**Matching a wanted elastic constant C33 within a set of crystals of space group P3m1 that contain lead**

Calculations with PBEsol in the unnamed code were made one candidate at a time to find which of 12 crystals of space group P3m1 that contain lead had an elastic constant C33 of 152.77 GPa, with a tolerance of 10.00 GPa. Previous calculations supplied the formation energy of all candidates, which are set out in the following table.

```
candidate,formation energy (eV/atom)
Pb3TeSeS,-0.4794
Ge11Pb,0.0946
GePbC2,1.0617
Ge3Pb2C,0.6048
Si11Pb,0.1246
Sn2PbSe2S,-0.4817
Pb4TeSe2S,-0.3418
Pb2SeS,-0.4199
Si5PbC6,0.1643
Ge2Pb3C,0.8136
SiPbC2,0.8551
SnPb7,0.2996
```

Earlier results for crystals of space group P3m1 that contain lead had shown that those with a higher formation energy mostly had a higher elastic constant C33, and this guided the choice.

1. Starting with SiPbC2, the calculation gave 346.35 GPa.
2. The value lay above the target. The next candidate therefore had a lower formation energy: Ge11Pb, with 0.0946 eV/atom, which gave 131.06 GPa.
3. A straight line through the two most recent results met the target at a formation energy of about 0.1713 eV/atom. Since Si5PbC6 came nearest with 0.1643 eV/atom, it was taken next and gave 476.17 GPa.
4. The result exceeded the target, and a candidate with a lower formation energy was chosen, Si11Pb at 0.1246 eV/atom. This gave 157.70 GPa.

With this, the crystal in question had been found, and the search concluded.